Aim of these runs: find the biaxial strain in the (0001) plane at which the mean nearest-neighbour distance of Pt3Te2Se3S (P3m1) comes to 2.5653 Å within 0.0010 Å. Method: PBE+D3(BJ), program: VASP. The settings available to me are 0, +0.5, +1 and +1.5 %, and no others.

Starting point: 0 %, giving 2.5578 Å. The value so far is too low. Since stretching a crystal usually moves its atoms apart, I moved to +0.5 %, which gives 2.5623 Å.

From a straight line through the last two runs the target should lie at about +0.83 %. At +1 %, the closest I can use, I get 2.5671 Å. Neither +0.5 % nor +1 % gets within the tolerance of the target, although 2.5653 Å lies between their results and no setting lies between them. I record +1 % as closest, at 2.5671 Å. By linear interpolation, 2.5653 Å would be reached at about +0.81 %.